**Locating a target value of density among crystals that contain carbon**

This section describes a search among 12 crystals that contain carbon for a density of 5.501 g/cm³ (tolerance 0.300 g/cm³). Candidates were calculated sequentially with r2SCAN in VASP 6.6.1. Known values of mean atomic mass for the candidates are collected in the table below.

| candidate | structure | mean atomic mass (u) |
|---|---|---|
| Zr2Ti2CN3 | R-3m | 41.5 |
| Sc3AlC | Pm-3m | 34.8 |
| Si5GeC4 | I-4m2 | 26.1 |
| TaMoCN | P-6 | 75.7 |
| Zr7HfC2N6 | Pm | 57.8 |
| Nb4AlRuC2 | P-3m1 | 65.5 |
| GeSnC | P3m1 | 67.8 |
| TaNbW2C4 | P2/m | 86.2 |
| Si4SnC5 | Cm | 29.1 |
| Ge5C3 | P-43m | 49.9 |
| ZrMoCN | P4/mmm | 53.3 |
| HfTi5C2N2 | C2 | 47.0 |

Previous results for crystals that contain carbon show a general tendency for the density to be higher when the mean atomic mass is higher, and candidates were chosen with this in mind.

The calculation for Si5GeC4, the first candidate, gives 3.636 g/cm³. The value lies below the target. The next candidate, Sc3AlC, has a higher mean atomic mass of 34.8 u and yields 3.148 g/cm³. The result for Sc3AlC moved away from the target, contrary to the rule of thumb, so the mean atomic mass is evidently not the only factor. Since the result is too low, a candidate with a higher mean atomic mass was selected, namely Ge5C3 (49.9 u), which gives 5.750 g/cm³. This crystal meets the requirement, and no further candidates were examined.